The task is to find, among 11 crystals that contain bismuth, one with a maximum zone-centre phonon frequency without LO shift within 20 cm⁻¹ of 139 cm⁻¹. Each candidate requires a separate PBEsol calculation in VASP 6.6.1.

For every candidate the mean atomic mass is available in advance:

| candidate | mean atomic mass (u) |
|---|---|
| Sr6BiPN2 (Fm-3m) | 79 |
| NaBi (P4/mmm) | 116 |
| In3Bi (Fm-3m) | 138 |
| Mg3BiH3 (Pm-3m) | 41 |
| NaBiF6 (R-3) | 43 |
| Ga2BiN3 (Imm2) | 65 |
| Sc3BiO6 (R3) | 44 |
| AlInBiP (R3m) | 95 |
| Al2BiSb (R3m) | 96 |
| Ba2BiSbO6 (R-3) | 70 |
| SrCd2Bi2 (P-3m1) | 146 |

The choice is guided by earlier results for crystals that contain bismuth, in which a higher mean atomic mass was mostly accompanied by a lower maximum zone-centre phonon frequency without LO shift. The first run, on NaBiF6, yields 543 cm⁻¹. Too high. Next: NaBi, with a higher mean atomic mass (116 u). Result: 162 cm⁻¹. The value is above the target, which calls for a higher mean atomic mass. In3Bi, at 138 u, gives 82 cm⁻¹. No untried candidate has a mean atomic mass in the interval from 116 u to 138 u, which is where the results and the search rule put the wanted crystal. The search therefore stops here, after three runs. Of the crystals computed, NaBi came closest, with 162 cm⁻¹.